**Strain along [001] under uniaxial stress needed for a given band gap in Al2InSb3 (Cm)**

At what strain along [001] under uniaxial stress does the band gap of Al2InSb3 (Cm) come to 0.725 eV, within a tolerance of 0.020 eV? Calculations with PBE+D3(BJ) in SIESTA are used to find out. The crystal structures used here had been relaxed beforehand with r2SCAN. For this question the available runs cover 0, +1.5, +3 and +4.5 % only.

The opening run is made at +4.5 % and comes out at 0.465 eV.
The opening run sat at the end of the available range and fell short of the target. Only one direction is left to try, so +1.5 % follows, with a result of 0.719 eV.
This result lies within the tolerance, and the search ends.